Using PBE in CP2K, I looked for the strain along [001] under uniaxial stress at which the density of ZrCoBi (half-Heusler) equals 9.81 g/cm³ to within 0.01 g/cm³. Only the following settings could be computed: -1.5, -1, -0.5 and 0 %.

At 0 %, the result is 9.75 g/cm³.

So far the value was too low. It is well established that stretching a crystal usually lowers its density, so the next setting to try was −0.5 %, and it gave 9.78 g/cm³.

Fitting a straight line to the last two runs points to about −1.00 %. The nearest setting, −1 %, gives 9.81 g/cm³.

That result lies within the tolerance, so three runs were all it took.